Search among crystals that contain silver for a target effective electron mass

We require a crystal, from 16 crystals that contain silver, whose effective electron mass is 0.501 mₑ (tolerance 0.020 mₑ). Each candidate is calculated in turn with FLEUR at the PBE level. All structures were first relaxed at the PBEsol level.

The band gap of each candidate is known from earlier calculations and is listed below.

```
candidate,band gap (eV)
K2AgF3 (P-3m1),2.15
AlAgO2 (P6_3/mmc),1.61
Li3AgBr4 (Pm-3m),1.17
AlAg2F5 (P4/mmm),1.76
AgAuS (Cmcm),0.41
MgAgHBr2 (Pmmm),2.07
KAgTe (P4/nmm),0.83
K2AgSbCl6 (Fm-3m),1.17
CuAgCl2 (P3m1),0.41
Cu3AgO2 (R-3m),0.73
Li3AgF4 (Im-3m),1.89
AgBiS2 (R-3m),0.43
AgAuO (Cmme),0.46
RbAgCl2 (P4/mmm),1.48
CuAgBr2 (P3m1),0.45
CoAgAsCl (R3m),0.51
```

In crystals that contain silver, earlier calculations show the effective electron mass tending to be larger when the band gap is larger. Candidates are chosen with this in mind. The first calculation, for CuAgBr2, yields 0.140 mₑ. The value falls short of the target. We therefore moved to AlAgO2, whose band gap is larger at 1.61 eV, and obtained 0.502 mₑ. The result lies within tolerance of the target of 0.501 mₑ, so the search closes with this crystal.